A transverse speed of sound of 1.4 km/s, within 0.1 km/s, is looked for among 15 crystals that contain tungsten. Candidates are calculated singly with PBE in the unnamed code.

The volume per atom of each candidate, known from earlier calculations, is listed in the table below.

```
candidate    structure  volume per atom (Å³)
V2W        cubic Laves                 14.27
NbCr2WN2        P4/nmm                 10.99
NbCrW2P2          P4mm                 14.61
TiWO4             Cmmm                 11.04
TiVW2O8           Immm                 10.94
NiPtW2            Pmmm                 14.59
WMo3N4            C2/m                 10.10
WSiGe             Pmmn                 14.55
HfWSi2           P-6m2                 16.45
WMoSi2Ge2         Cmmm                 14.52
TaW3Si8         I4/mmm                 13.92
CaWO4         I4_1/amd                 15.53
WMoC             I-4m2                 12.45
ReW3              P2/m                 15.85
WPb2            P6_422                 22.77
```

Among crystals that contain tungsten, a larger volume per atom has mostly been found together with a lower transverse speed of sound in earlier results. The choice of the next candidate was guided by this.

A first calculation for NbCr2WN2 yields 3.6 km/s. With the result above the target, ReW3 is calculated next, as its volume per atom of 15.85 Å³ is larger. This yields 2.7 km/s. Too high a value is found, so the search moves to a larger volume per atom. For WPb2, with 22.77 Å³, 1.4 km/s is obtained. Since the result lies within the tolerance of the target, the search among the crystals is ended here, after three runs.